Here 12 crystals that contain germanium are checked one at a time for a c-axis lattice thermal conductivity at 300 K of 17.7 W/(m K), to within 2.0 W/(m K), using PBEsol in the unnamed plane-wave code.

For reference, the table below gives the transverse speed of sound of the candidates, taken from earlier calculations.

| candidate | structure | transverse speed of sound (km/s) |
|---|---|---|
| CdAg2GeTe4 | I-42m | 1.5 |
| MgCu2GeTe4 | I-42m | 1.9 |
| SiGe | R-3m | 3.8 |
| HfGe2SnO8 | I-4 | 3.1 |
| ZrHfGe2O8 | I-4 | 3.6 |
| Si3Ge3N8 | R-3m | 6.2 |
| Zn2SiGeSb4 | I-4 | 2.4 |
| Zn2GeSnAs4 | I-4 | 2.5 |
| CdGeAs2 | I-42d | 2.3 |
| Mg3ZnGe2O8 | R-3m | 4.4 |
| CuGeAsTe | R3m | 1.8 |
| Si3Ge11 | R3m | 3.3 |

Earlier results for crystals that contain germanium show that those with a higher transverse speed of sound mostly have a higher c-axis lattice thermal conductivity at 300 K. We use this to choose the next candidate.

1. Candidate one is Si3Ge3N8, which gives 48.1 W/(m K).
2. The result is too high. We move to ZrHfGe2O8, whose transverse speed of sound is lower at 3.6 km/s, and get 7.4 W/(m K).
3. Drawing a straight line through the last two results, the target should lie near a transverse speed of sound of 4.3 km/s. The closest remaining candidate is Mg3ZnGe2O8 (4.4 km/s), which gave 16.3 W/(m K).

That fits the target of 17.7 W/(m K). The crystal is found after three runs.